### Finding the biaxial strain in the (100) plane at which AlCu2Ag2 (Immm) reaches a chosen density

The question here is at which biaxial strain in the (100) plane the density of AlCu2Ag2 (Immm) reaches 8.30 g/cm³, within 0.02 g/cm³. Calculations with PBE in VASP answer it. Since the calculations can only be done at -2.4, -1.2, 0, +1.2 and +2.4 %, the question really comes down to which of these settings gets closest.

A first run at 0 % gives 8.21 g/cm³.

The current result is too low, and stretching a crystal usually lowers its density. Putting those two together, the next setting to try was -1.2 %. It gave 8.29 g/cm³.

That is close enough to 8.30 g/cm³, so no further runs were needed.